The density of crystals of three elements: finding a match to a target

Among 8 crystals of three elements, one with a density of 5.2 g/cm³, within 0.2 g/cm³, is sought. Candidates are calculated one at a time with PBE in VASP.

The mean atomic mass of each candidate is already known:

```
candidate	mean atomic mass (u)
CaZr2N3 (P4/mmm)	44
BeRhS3 (P6/mmm)	42
Zr4PdGe (P4/mmm)	91
Zn2SnO3 (P-3)	50
TaWSi4 (P4/mmm)	80
HfBeTe (P-6m2)	105
Ge2TeO4 (P-4m2)	48
Al3S4I (I-43m)	42
```

The choice is guided by earlier results for crystals of three elements: where the mean atomic mass is higher, the density is mostly higher as well. The search starts with TaWSi4: 9.3 g/cm³. The value is too high, so BeRhS3 is tried next for its lower mean atomic mass of 42 u. It gives 3.5 g/cm³. A linear estimate from the last two results points to a mean atomic mass of about 53 u. The nearest remaining candidate is Zn2SnO3, at 50 u, which gives 5.9 g/cm³. A straight line through the last two results puts the target at a mean atomic mass of about 48 u. Of the crystals left, Ge2TeO4 comes nearest (48 u), and it gives 5.3 g/cm³. Being close enough to 5.2 g/cm³, this crystal ends the search.